At which biaxial strain in the (110) plane does GaN (zinc blende) attain a minimum direct gap of 3.062 eV, to within 0.006 eV? This was determined from HSE06 calculations performed with VASP. Prior to these calculations, the geometries were relaxed with r2SCAN. Calculations are available only at the following settings: -3, -2, -1 and 0 %.

The search started at 0 % with a result of 3.000 eV.

A value below the target at the limiting setting restricted the search to the settings on the opposite side. Accordingly, -2 % was chosen for the second run, and it gave 3.107 eV.

From a linear estimate based on the last two runs, the target should be reached near -1.2 %. The run at -1 %, the nearest available setting, gives 3.065 eV.

The tolerance is thus satisfied, and the search terminates after three runs.